### Finding the shear strain between [1-100] and [11-20] at which GaInAsP (P3m1) reaches a wanted mean nearest-neighbour distance

This search targets a mean nearest-neighbour distance of 2.4714 Å (within 0.0007 Å) for GaInAsP (P3m1), varying the shear strain between [1-100] and [11-20]. All runs use GFN1-xTB in tblite. Runs can be performed at 0, +1.8, +3.6 and +5.4 %, but not at any intermediate setting.

We start at 0 %, which gives 2.4776 Å. A value that is too high at an end setting leaves only one direction open. Moving that way, we try +3.6 % next and find 2.4701 Å. The target lies between the results at 0 % and +3.6 %, so we try +1.8 % in between, which gives 2.4737 Å. The target of 2.4714 Å lies between the results for +1.8 % and +3.6 %, which are neighbouring settings, but neither is within the tolerance. The closest is +3.6 %, with 2.4701 Å. A straight line between the two results reaches the target at about +2.9 %.